## Search of crystals that contain zinc for a set value of volume per atom

The aim is to find which of 12 crystals that contain zinc has a volume per atom of 12.1 Å³, to within 0.8 Å³. The volume per atom is calculated with PBE in VASP 6.6.1, one candidate at a time.

Each candidate is listed below together with its mean atomic mass, which is already known.

\begin{tabular}{lr}
\hline
candidate & mean atomic mass (u) \\
\hline
ZnGeTe2 (R-3m) & 98 \\
HfZn4SnO8 (P2/m) & 49 \\
Zn8Te3Se2S3 (Pm) & 72 \\
Y3ZnTlAs4 (P-43m) & 93 \\
Cs2ZnPbBr6 (I4/m) & 102 \\
CsZn2 (cubic Laves) & 88 \\
Zn3SnSe4 (P4/mmm) & 79 \\
ZnAlGaSe4 (I-4) & 68 \\
Zn6Se5S (C2/m) & 68 \\
ZnRePb2O6 (Fm-3m) & 76 \\
SrScTaZnO6 (F-43m) & 47 \\
Mn2ZnNi (P4/mmm) & 58 \\
\hline
\end{tabular}

In earlier results for crystals that contain zinc, a larger volume per atom was mostly found where the mean atomic mass was higher. This relation, limited to crystals that contain zinc, is used to select candidates.

First, Zn6Se5S is calculated, giving a volume per atom of 18.9 Å³.

Too high, so the search moves to a lower mean atomic mass. HfZn4SnO8, at 49 u, yields 12.1 Å³.

The search therefore ends here, after two runs, with this crystal as the answer.